## Target formation energy: a search through crystals of space group R3

Which of 11 crystals of space group R3 reaches a formation energy of −0.74 eV/atom? A deviation of up to 0.08 eV/atom is accepted. The candidates are calculated one after the other, using LDA in Quantum ESPRESSO 7.5. The table lists the known mean atomic mass of each candidate.

| candidate | mean atomic mass (u) |
|---|---|
| Li2TaVO6 | 34.2 |
| Mg2TiGeO6 | 26.5 |
| Mg2SiGeO6 | 24.5 |
| Al2GaInO6 | 33.5 |
| Si3Ge3N8 | 29.6 |
| AlIn3O6 | 46.7 |
| Sr3Ga3Si2GeH3 | 50.3 |
| Li2TaSbO6 | 41.3 |
| AlGaIn2O6 | 42.2 |
| AlGa2InS6 | 47.4 |
| NaLiTaNbO6 | 40.0 |

Earlier results cover crystals of space group R3. Within this group, the formation energy is mostly higher when the mean atomic mass is higher. This trend guides the next choice. Mg2TiGeO6 is calculated first. It gives −2.90 eV/atom. The last result is too low. A crystal with a higher mean atomic mass is next. This is AlIn3O6, with a mean atomic mass of 46.7 u. It gives −2.25 eV/atom. The value lies below the target. So the next candidate should have a higher mean atomic mass. Sr3Ga3Si2GeH3 is chosen, at 50.3 u. Its result is −0.56 eV/atom. A linear estimate from the last two results gives a mean atomic mass of about 49.9 u. The closest remaining candidate is AlGa2InS6, with 47.4 u. Its result is −0.79 eV/atom. This is the crystal looked for. The search concludes.